The aim is to find, among 13 crystals that contain copper, one whose bulk modulus comes to 137.63 GPa, within 5.00 GPa. I ran SevenNet-0 in SevenNet for one candidate at a time. From earlier calculations I already have the volume per atom of every candidate. They are listed here:

| candidate | structure | volume per atom (Å³) |
|---|---|---|
| ThNaCuS3 | Cmcm | 22.943 |
| AlCuO2 | R3m | 11.311 |
| Co3Cu5 | P2/m | 11.509 |
| Cu2Ge | antifluorite | 15.157 |
| Ni2Cu2N | P4/mmm | 10.671 |
| InCu4Au | F-43m | 14.407 |
| BaLaCu2O6 | P4/mmm | 12.170 |
| AlCuSe2 | Pmn2_1 | 22.398 |
| NaNiCuS2 | P3m1 | 16.772 |
| CdCu3S4 | P3m1 | 19.404 |
| Ti2AlCu | P3m1 | 15.816 |
| Ga2CuAgSe4 | I-4 | 24.181 |
| In5Ni4Cu | P4/m | 15.848 |

I chose candidates using a trend from earlier results for crystals that contain copper. Within this group, a larger volume per atom is mostly accompanied by a lower bulk modulus.

1. First I calculated InCu4Au and got 121.68 GPa.
2. Too low. I picked BaLaCu2O6 next, with a smaller volume per atom of 12.170 Å³, and obtained 141.01 GPa.

With this result within the tolerance, the search is over after two runs, and this is the crystal I was after.